**Finding the biaxial strain in the (001) plane at which H4SeCN2 (P-42_1m) reaches a chosen minimum direct gap**

Using SIESTA 5.4.2 with LDA, several runs were made to find the biaxial strain in the (001) plane at which H4SeCN2 (P-42_1m) has a minimum direct gap of 3.468 eV, allowing a difference of 0.004 eV. The crystal structures used here had been relaxed beforehand with a different method, HSE06+D3. Calculations can only be carried out at the following settings: 0, +1, +2 and +3 %.

At +3 %, the first calculation gives 3.552 eV.

Since the first result was too high and it came from the setting at the very end of the range, the search had to move in the only direction left. This led to +1 %, which gave 3.494 eV.

Drawing a straight line through the last two results puts the target at about +0.1 %. The closest available setting is 0 %, and there the value is 3.466 eV.

This meets the target of 3.468 eV within the tolerance, and the search ends.

All of these runs are collected in the following table, in the order they were carried out.

```
strain (%),minimum direct gap (eV)
3,3.552
1,3.494
0,3.466
```